At what biaxial strain in the (010) plane does AlGaIn2O6 (Cm) reach a volume per atom of 11.76 Å³, to within 0.02 Å³? To find out, we run r2SCAN calculations in VASP at several settings. Only the following settings are available for runs: -0.5, 0, +0.5 and +1 %.

The first run, at 0 %, gives 11.62 Å³. The current result is too low. It is known that stretching a crystal usually gives it more volume, so the search continues with +1 %. This gives 11.79 Å³.

With the target bracketed by 0 % and +1 %, we pick +0.5 % from the range between them and obtain 11.71 Å³. The closest result is 11.79 Å³, from +1 %, but it is still outside the tolerance. The target 11.76 Å³ lies between the results for the neighbouring settings +0.5 % and +1 %, and a linear estimate places it at about +0.81 %.

The runs described above are collected below in the order they were made.

| strain (%) | volume per atom (Å³) |
|---|---|
| 0 | 11.62 |
| 1 | 11.79 |
| 0.5 | 11.71 |